**Locating the strain along [0001] under uniaxial stress at which MgZnO2 (R-3m) attains a target minimum optical phonon frequency**

For MgZnO2 (R-3m), we seek the strain along [0001] under uniaxial stress that yields a minimum optical phonon frequency of 178 cm⁻¹ to within 1 cm⁻¹, by means of r2SCAN calculations in the unnamed code. No settings other than -2.25, -1.5, -0.75 and 0 % were included in the calculations.

Starting at 0 %, we obtain 167 cm⁻¹. The starting setting lay at the end of the available range and produced a value that was too low. Only settings on one side are thus admissible, and −0.75 %, tested next, gives 171 cm⁻¹. A linear estimate from the two latest runs gives approximately −2.06 %. Running at the nearest available setting, −2.25 %, yields 178 cm⁻¹. As this matches 178 cm⁻¹ within the tolerance, the procedure is complete after three runs.

All calculations are summarised in the following table, in chronological order.

```
strain (%)  min. optical phonon at Γ (cm⁻¹)
0                                       167
−0.75                                   171
−2.25                                   178
```